revTPSS calculations in VASP are used to find the biaxial strain in the (0001) plane at which the minimum direct gap of Al2O3 (R3m) equals 3.987 eV to within 0.020 eV. Runs are available at -0.75, 0, +0.75 and +1.5 % and at no other settings.

We begin at 0 % and obtain 4.114 eV. This is too high. With a single run we cannot tell which direction to move, so a second run is made at +1.5 %. It gives 3.841 eV. The linear estimate from the last two runs is about +0.70 %. The nearest setting we can use is +0.75 %, and it gives 3.975 eV. With this result inside the tolerance, we stop after three runs.

Each of the runs above appears in the table below, in the order it was made.

| strain (%) | minimum direct gap (eV) |
|---|---|
| 0 | 4.114 |
| 1.5 | 3.841 |
| 0.75 | 3.975 |